### Tl3AsSe3 (R3m): finding the share of Se replaced by S that gives a chosen volume per atom

For Tl3AsSe3 (R3m) I wanted the share of Se replaced by S at which the volume per atom reaches 30.8 Å³, within 0.2 Å³. I searched for it with MACE-MPA-0 calculations in MACE. The settings are limited to 0, 33.3, 66.7 and 100 %, so any run has to use one of them.

The search began at 66.7 %, with a result of 30.1 Å³. The value is too low, and one run alone does not show the direction. A second run at 0 % gave 31.7 Å³. Drawing a straight line through the last two results, I expected the target near 38 %. The closest setting I could use was 33.3 %, which gave 31.2 Å³. No setting met the tolerance. The target of 30.8 Å³ lies between the results for 33.3 % and 66.7 %, which are neighbouring settings, but neither result is close enough. The closer of the two is 33.3 %, at 31.2 Å³. A straight line between the two results reaches the target at about 45 %.

The runs described above appear in the table below, earliest first.

\begin{tabular}{lr}
\hline
share replaced (\%) & volume per atom (Å³) \\
\hline
66.7 & 30.1 \\
0 & 31.7 \\
33.3 & 31.2 \\
\hline
\end{tabular}